We seek the biaxial strain in its plane at which ZrPtSe2S2 (single layer) attains a band gap of 0.72 eV, within 0.01 eV, using PBEsol calculations in FLEUR. The calculations start from structures that had been relaxed with PBE. Calculations are, however, available only at 0, +0.8, +1.6 and +3.2 %, so the answer must be drawn from these settings alone.

The first run, at 0 %, gives 0.65 eV. +1.6 % is taken next, because the first run, made at the outermost setting, returned a value that was too low and so left only one direction open. The value at +1.6 % is 0.72 eV. This falls within the tolerance, and the search concludes after two runs.